**Maximum zone-centre phonon frequency without LO shift across crystals of space group Cmmm that contain rhodium**

Which of 9 crystals of space group Cmmm that contain rhodium gives a maximum zone-centre phonon frequency without LO shift of 242.70 cm⁻¹? We accept results within 7.00 cm⁻¹. Calculations use PET-OMat-S in UPET, one candidate at a time.

The table below shows the bulk modulus for each candidate. These values come from earlier calculations.

\begin{tabular}{lr}
\hline
candidate & bulk modulus (GPa) \\
\hline
Al6CoRh5 & 185.9 \\
Cu3Rh & 168.3 \\
Al3Rh5 & 196.6 \\
Al6NiRh2Ru3 & 184.2 \\
Al8Ni5Cu2Rh & 151.2 \\
Al6CuPt3Rh2 & 172.6 \\
YRh2ReSi2 & 180.7 \\
YRhRu2Si2 & 178.9 \\
Co2PtRh & 83.4 \\
\hline
\end{tabular}

Among crystals of space group Cmmm that contain rhodium, a higher bulk modulus mostly goes with a higher maximum zone-centre phonon frequency without LO shift. This comes from earlier results. It helps us pick the next candidate. We start with Al6NiRh2Ru3. The result is 364.32 cm⁻¹. Above target. The next choice is Al8Ni5Cu2Rh, with a lower bulk modulus of 151.2 GPa. Its result is 358.11 cm⁻¹. This is too high. So we pick a crystal with a lower bulk modulus: Co2PtRh, at 83.4 GPa. It gives 244.48 cm⁻¹. This crystal matches the target within the tolerance. The search is done.